I want to know at which biaxial strain in the (110) plane the mean nearest-neighbour distance of AlP (zinc blende) reaches 2.411 Å, within 0.002 Å. I answer this with GFN1-xTB calculations in tblite. The available runs cover -1.6, -0.8, 0, +0.8 and +1.6 % and nothing in between.

The run at 0 % comes out at 2.408 Å. At this point the value was too low, and it is known that stretching a crystal usually moves its atoms apart. Following that, I tried +0.8 %, which gave 2.412 Å. This lies close enough to the target of 2.411 Å, and I stopped after two runs. An interpolation between the runs puts exactly 2.411 Å at about +0.600 %.